### Finding a target isotopically pure lattice thermal conductivity at 300 K among crystals that contain silicon

Which of 13 crystals that contain silicon has an isotopically pure lattice thermal conductivity at 300 K of 203 W/(m K), within 8 W/(m K)? I calculate the isotopically pure lattice thermal conductivity at 300 K with PET-OMat-S in UPET 0.3.1, one candidate at a time. Earlier calculations give the transverse speed of sound for each candidate, as listed here.

| candidate | structure | transverse speed of sound (km/s) |
|---|---|---|
| Si4Sn | C2/m | 3.653 |
| Si3Ge5 | P-43m | 3.496 |
| SiO2 | P3_121 | 4.137 |
| SiGe2Pb3 | P3m1 | 1.882 |
| MgSiO3 | R3c | 5.924 |
| SiGe | P-6m2 | 3.684 |
| TiSiC2 | R3m | 4.438 |
| SiGe | zinc blende | 3.739 |
| Ag2SiTe3 | Cmc2_1 | 1.518 |
| Si7Sn | P-4m2 | 4.080 |
| SiC3 | P-4m2 | 8.593 |
| HfPtSi | half-Heusler | 2.510 |
| SiC | wurtzite | 7.668 |

Among crystals that contain silicon, earlier results show that a higher transverse speed of sound mostly comes with a higher isotopically pure lattice thermal conductivity at 300 K. So I use the transverse speed of sound to decide which candidate to try. I start with SiGe (P-6m2). The calculation gives 39 W/(m K). The result is below the target. I therefore choose MgSiO3, with a higher transverse speed of sound of 5.924 km/s, and get 15 W/(m K). This does not follow the rule of thumb: the result for MgSiO3 is further from the target. So transverse speed of sound is not everything, and the search goes on. I need a higher value, so I go to a crystal with a higher transverse speed of sound. For SiC3, with 8.593 km/s, I get 197 W/(m K). That fits 203 W/(m K) within the tolerance, and the search ends after three runs.